The target is a mean nearest-neighbour distance of 2.454 Å ± 0.020 Å. Among 10 crystals of space group P3m1, candidates are calculated one by one using PBE+D3 (CP2K 2026.2). The mean atomic mass of each candidate is known beforehand and listed below.

| candidate | mean atomic mass (u) |
|---|---|
| SnSeS | 76.6 |
| GaInSe2 | 85.6 |
| Al3AsP2 | 36.3 |
| HgCdSe2 | 117.7 |
| GaBAs2 | 57.6 |
| In6AsP5 | 76.6 |
| In3AsP2 | 80.2 |
| Ga3AsP2 | 57.7 |
| AlSbAsP | 63.7 |
| AlGa5PN5 | 39.7 |

Candidates are ordered using a trend found earlier for crystals of space group P3m1, in which a higher mean atomic mass mostly goes with a larger mean nearest-neighbour distance. Initial candidate: SnSeS, with 2.666 Å. Since the result is too high, the next candidate has a lower mean atomic mass. GaBAs2, with 57.6 u, gives 2.217 Å. Assuming a straight line through the last two results, the target lies at a mean atomic mass of about 67.6 u. AlSbAsP (63.7 u) is closest and yields 2.503 Å. Linear estimate: mean atomic mass of about 62.7 u. Among the remaining candidates, Ga3AsP2 (57.7 u) is nearest and yields 2.388 Å. We find no crystal that meets the criterion. The expected mean atomic mass lies between 57.7 u and 63.7 u, as inferred from the computed values and the rule used to select candidates. None of the candidates not yet computed has a mean atomic mass in that range. The closest computed value, 2.503 Å, belongs to AlSbAsP.